The question addressed here is which biaxial strain in the (0001) plane gives MnCo3 (R-3m) a density of 8.66 g/cm³, to within 0.01 g/cm³. Runs are carried out with MEAM in LAMMPS. It should be borne in mind that the workflow permits runs at -1.5, -1, -0.5 and 0 % alone.

The first run, at 0 %, gives 8.60 g/cm³.

The value so far is too low. Since stretching a crystal usually lowers its density, the next setting lies on the side this indicates, and −1 % gives 8.72 g/cm³.

The last two points, joined by a straight line, meet the target at around −0.50 %. Taking the nearest available setting, −0.5 %, the result is 8.66 g/cm³.

This falls within tolerance, so the search is complete after three runs.